## The ionisation energy of films with (010) faces: a search for a given value

Of 13 films with (010) faces, the aim was to identify one with an ionisation energy of 6.0 eV, to within 0.1 eV. The ionisation energy was obtained with PBEsol in GPAW 26.7.0, candidate by candidate. The band gap of each candidate was already known from earlier calculations and is listed below.

```
candidate        crystal structure             film  band gap (eV)
Li2AgCl3(010)                 Immm            5.2 Å          3.099
CaF2(010)                     Pnma            8.9 Å          6.585
BaGa2As2(010)               P2_1/c           14.8 Å          0.851
Sc2S3(010)                    C2/m            5.5 Å          1.408
SiGe2Sn(010)                  Fmm2  9.9 Å, H-capped          0.544
SiSn(010)                       Cm  8.4 Å, H-capped          0.998
Pb6Te3Se2S(010)               C2/m           13.2 Å          0.666
Zn2CdO3(010)                  Imm2            5.0 Å          1.242
GeSnTeSe(010)                  R3m            4.2 Å          0.780
InAlN2(010)                 Pmc2_1           11.5 Å          1.020
Ga4As3P(010)                    Cm           10.1 Å          0.732
Na2MnCl4(010)                 Pbam           11.7 Å          1.836
Ge4SnTe5(010)                   Cm            6.3 Å          0.335
```

The choice was guided by earlier results for films with (010) faces, in which a larger band gap mostly went with a higher ionisation energy.

For the first candidate, Ga4As3P(010), the calculation gave an ionisation energy of 5.0 eV. As the result lay below the target, Na2MnCl4(010) was taken next for its larger band gap of 1.836 eV, and it gave 5.2 eV. Based on a linear estimate from the last two results, the target corresponded to a band gap of about 6.252 eV. Next came CaF2(010), the nearest remaining candidate (6.585 eV), which gave 7.7 eV. A straight line through the last two results gave about 3.356 eV for the band gap at the target. The candidate left closest to this was Li2AgCl3(010), at 3.099 eV, and it gave 6.0 eV. This was the crystal that had been sought, and the search ended there.